Problem: from 15 crystals of the Cu3Au type, find a crystal with a bulk modulus of 136 GPa (tolerance 10 GPa). The bulk modulus is computed with PBEsol in VASP 6.6.1 for one candidate at a time.

The mean nearest-neighbour distance of each candidate is known from earlier calculations and is listed below.

| candidate | mean nearest-neighbour distance (Å) |
|---|---|
| Pt3Ru | 2.7420 |
| NiHg3 | 2.9494 |
| InCu3 | 2.6826 |
| Cu3Sn | 2.6956 |
| PtMo3 | 2.7755 |
| Rh3Ru | 2.6692 |
| SrAg3 | 3.1474 |
| Ti3Au | 2.8400 |
| Sc3Zn | 3.0655 |
| ZrRh3 | 2.7609 |
| TaRu3 | 2.7258 |
| La3Al | 3.4566 |
| SrLa3 | 3.7459 |
| ScGa3 | 2.8627 |
| MgPd3 | 2.7613 |

For crystals of the Cu3Au type, earlier results suggest that a larger mean nearest-neighbour distance usually comes with a lower bulk modulus, so the choice follows that trend.

We start with SrAg3, which gives 53 GPa.

This is too low, so a crystal with a smaller mean nearest-neighbour distance is taken next: ScGa3, with 2.8627 Å. It gives 84 GPa.

The result is below the target. The next candidate should have a smaller mean nearest-neighbour distance, and Cu3Sn (mean nearest-neighbour distance 2.6956 Å) gives 130 GPa.

Since this value is within the tolerance of the target, the crystal is the one sought, found after three runs.